This section asks which strain along [0001] under uniaxial stress gives SiC (P6_3mc) a volume per atom of 10.296 Å³, within 0.009 Å³, and answers it with MEAM calculations in LAMMPS 22 Jul 2025. Calculations can be done at -0.8, 0, +0.8 and +1.6 % and at no other setting.

The first value, obtained at +1.6 %, is 10.468 Å³. It is known that stretching a crystal usually gives it more volume. With the current value too high, the search continues at +0.8 %, which yields 10.411 Å³. A straight line through the last two runs reaches the target at about -0.81 %. The nearest setting available is -0.8 %, which gives 10.293 Å³. With this value the target of 10.296 Å³ is met, and no further run is needed.

All runs described in this section are collected in the following table in the order they were carried out.

| strain (%) | volume per atom (Å³) |
|---|---|
| 1.6 | 10.468 |
| 0.8 | 10.411 |
| -0.8 | 10.293 |